Searching crystals of three elements for a crystal with a given density

The task is to find which of 12 crystals of three elements has a density of 9.251 g/cm³, within 0.100 g/cm³. The density is calculated for one candidate at a time with rev-vdW-DF2 in VASP.

The known mean atomic mass of the candidates is as follows.

```
candidate  structure  mean atomic mass (u)
MoBiI          P-6m2                   144
Ga5InSe9        P31m                    78
CuSn3O4         P4mm                    60
HgCdSe2         P3m1                   118
SiTe3S            Cm                    89
ZrTeSe2           Pm                    94
GeSnSe2           Pm                    87
TaTeSe         P-6m2                   129
Hf2TiSe6        C2/m                    98
TiMo3Te8        Imm2                   113
Co2SeS          P3m1                    57
Ga3Sb2N         Immm                    78
```

Earlier results for crystals of three elements show that those with a higher mean atomic mass mostly have a higher density. The search uses this to choose the next candidate.

The first candidate is TiMo3Te8, with a density of 7.372 g/cm³.

Too low. The next candidate, MoBiI, has a higher mean atomic mass of 144 u and gives 9.293 g/cm³.

The result is close enough to the target, and the search stops at this crystal.